## Setting the mean nearest-neighbour distance of LaCrGe3 (P6_3/mmc) through the choice of biaxial strain in the (11-20) plane

Which biaxial strain in the (11-20) plane gives LaCrGe3 (P6_3/mmc) a mean nearest-neighbour distance of 2.6542 Å, within 0.0020 Å? Runs with PBE in GPAW 26.7.0 settle it. You can run the calculation at -1.5, 0, +1.5 and +3 %, but at no other setting.

A first calculation at 0 % yields 2.6326 Å. The value so far is too low. Since stretching a crystal usually moves its atoms apart, the next setting is +3 %, which gives 2.6543 Å. The result is close enough to 2.6542 Å, and the search ends here.